**Setting the biaxial strain in the (001) plane to match a wanted strain normal to the plane for In2CO (P4/mmm)**

At what biaxial strain in the (001) plane does In2CO (P4/mmm) reach a strain normal to the plane of -1.44 %, to within 0.20 %? To find out, we run MACE-MPA-0 calculations in MACE at several settings. The set of settings that can be run is fixed to -2, -1, +1 and +2 %.

To begin, we calculate at -1 %. The result is 0.81 %. So far the value is too high, and a crystal that is stretched in a plane usually gets thinner across it. That points to +1 % as the next setting, and it gives -0.78 %. A straight line through the last two runs reaches the target at about +1.8 %. The nearest available setting is +2 %, which gives -1.54 %. The result of -1.54 % at +2 % is within tolerance, and the search ends here after three runs.